To find the pressure at which CdTe (wurtzite) had a change in volume per atom of −3.222 %, within 0.400 %, a series of r2SCAN calculations was run in VASP 6.6.1. Runs were possible at 1.5, 3, 4.5 and 6 GPa and at no intermediate or further settings.

The first run, at 4.5 GPa, gave −8.634 %. The value was too low. Since one run alone did not show which way to go, a second run followed at 3 GPa, giving −6.194 %. A straight line through the last two runs reached the target at about 1.2 GPa. The nearest available setting was 1.5 GPa, which gave −3.346 %. This was within the tolerance, and the search ended there.

Each run described above appears in the table below, ordered by when it was made.

```
pressure (GPa)	change in volume (%)
4.5	-8.634
3	-6.194
1.5	-3.346
```